## Screening crystals that contain fluorine for a target band gap

The aim is to find, among 9 crystals that contain fluorine, one with a band gap of 6.50 eV within 0.30 eV. Candidates are calculated one by one using LDA in VASP 6.6.1. Before these calculations, all structures had been relaxed with PBE.

The mean atomic mass of each candidate is already known and is listed below.

```
candidate,structure,mean atomic mass (u)
Cs3RbF4,Cmmm,70.0
K2AgF4,C2/m,37.4
PbF2,Pnma,81.7
K2MgF4,I4/mmm,25.5
NaLi3F4,Pm-3m,15.0
Hf2SeSF4,P4/mmm,68.0
SrF2,fluorite,41.9
LiF,rock salt,13.0
BaClF,P4/nmm,63.9
```

In earlier results for crystals that contain fluorine, crystals whose mean atomic mass is higher mostly have a band gap that is smaller. This trend steers the search.

1. We begin with BaClF, which gives 5.15 eV.
2. Too low. The next choice is SrF2, whose mean atomic mass of 41.9 u is lower, and it yields 6.39 eV.

The search stops at SrF2, which gives 6.39 eV and so meets the target of 6.50 eV after two runs.